We determine the pressure at which NaSn2BiO6 (P4mm) has a band gap of 4.04 eV. The tolerance is 0.02 eV. Calculations use PBE0@PBE as implemented in GPAW 26.7.0. We used structures relaxed previously with r2SCAN. Calculations are available only at 0, 1.5, 3 and 4.5 GPa.

At 0 GPa, the first calculation yields 3.76 eV. The first run used a setting at one end of the range and gave a value that is too low. Only settings on one side remain. The next run therefore uses 3 GPa, which gives 4.04 eV. This agrees with the target within the tolerance, and the search ends.